Among 11 crystals that contain indium, which one has an elastic constant C11 of 71.5 GPa, within 9.0 GPa? We calculate the elastic constant C11 one candidate at a time with PET-OMat-S in UPET.

The earlier calculations give us the formation energy of every candidate, as the table shows:

```
candidate,structure,formation energy (eV/atom)
In4Sb3P,P-43m,-0.11
In2SbP,P-4m2,-0.13
InAlSb2,P-4m2,-0.12
ScInN2,P-4m2,-0.81
LiLu2ZnIn2,P-6m2,-0.34
GaIn4Sb4As,R-3m,0.03
In7As3P4,R3m,-0.23
In4Cu7Pd,P-3m1,-0.02
Hf3InN4,Pm-3m,-1.17
ScInCo6N2,P4/mmm,-0.19
Y3InN4,P4/mmm,-1.27
```

So, going by earlier results for crystals that contain indium, a higher formation energy mostly means a lower elastic constant C11, and that is how the candidate is chosen.

The first calculation is for ScInN2, and the result is 214.3 GPa.

The result is too high, so a crystal with a higher formation energy comes next: In7As3P4, with a formation energy of −0.23 eV/atom. It gives 97.6 GPa.

Following a straight line through the last two results lands at a formation energy near −0.10 eV/atom. In4Sb3P, at −0.11 eV/atom, is the nearest remaining match, and it gives 59.5 GPa.

Drawing a straight line through the last two points, the target should sit near a formation energy of −0.15 eV/atom. The closest remaining candidate is In2SbP, at −0.13 eV/atom, which gives 84.3 GPa.

The value lies above the target. A crystal with a higher formation energy should help, so InAlSb2 (−0.12 eV/atom) is next, giving 77.5 GPa.

So this is the crystal we were looking for.